To find a formation energy of −3.1918 eV/atom within 0.1000 eV/atom among 11 crystals that contain lanthanum, the candidates are calculated one by one with PBE in CP2K. Earlier calculations provide the volume per atom for all candidates. These values are collected below.

```
candidate	volume per atom (Å³)
LaN (rock salt)	18.9
La3InN (Pm-3m)	27.7
La2YAl3O9 (Cmmm)	10.8
La2AlPtPb2 (Imm2)	28.2
KLaTi2O6 (P4/mmm)	12.2
La3C2I (P-3m1)	25.7
LaPO4 (I4_1/amd)	14.2
RbLaHf2S6 (P4/mmm)	24.3
LaAg (CsCl type)	28.5
NaLaSi4 (Pmmm)	21.6
KLaZr2O6 (Pmm2)	14.5
```

For crystals that contain lanthanum, earlier results indicate that the volume per atom and the formation energy mostly rise together: a larger volume per atom tends to accompany a higher formation energy. The choice of candidates follows this. The first candidate is RbLaHf2S6, with a formation energy of −1.6672 eV/atom. To bring the value down, the next candidate is KLaZr2O6, with a smaller volume per atom of 14.5 Å³. Its result is −3.1852 eV/atom. This crystal fulfils the condition, which concludes the search.